Goal: an in-plane stress of 3.142 GPa for MoTe2 (P6_3/mmc), within 0.400 GPa, by choosing the biaxial strain in the (0001) plane. Method: LDA, run in SIESTA. Runs are available only at -2, -1, +1 and +2 %.

The search starts at −2 %, which gives −3.792 GPa. At this point the value is too low. A known fact helps here: more stretching needs more tensile stress. It points the search toward −1 %. The value for −1 % is −1.855 GPa. A straight line through the last two runs reaches the target at about +1.6 %. The nearest available setting is +2 %. It gives 3.253 GPa. That result is close enough to the target of 3.142 GPa. The search stops here.